Search among crystals that contain lithium for a set maximum zone-centre phonon frequency without LO shift

Which of these 8 crystals that contain lithium has a maximum zone-centre phonon frequency without LO shift of 270.4 cm⁻¹, within 30.0 cm⁻¹? We calculate the maximum zone-centre phonon frequency without LO shift one candidate at a time, using PBEsol in VASP.

The mean atomic mass of each candidate is already known:

```
candidate     structure  mean atomic mass (u)
LiAlSn2O6            R3                    37
Li2SO4             Fddd                    16
BaLi4P2        I4_1/amd                    32
LiZnCu2         Heusler                    50
LiTlC      half-Heusler                    74
LiAgO      half-Heusler                    44
LiSbTe2           P-3m1                    96
LiC                Immm                     9
```

Guide for the choice: among crystals that contain lithium, a higher mean atomic mass has mostly come with a lower maximum zone-centre phonon frequency without LO shift in earlier results. We start with LiZnCu2. Result: 431.0 cm⁻¹. Above target. Next candidate: LiTlC, whose mean atomic mass is higher at 74 u. Result: 328.6 cm⁻¹. The last two results, on a straight line, point to a mean atomic mass of about 88 u. LiSbTe2 (96 u) is nearest and gives 251.8 cm⁻¹. This is the crystal in question, and the search is done.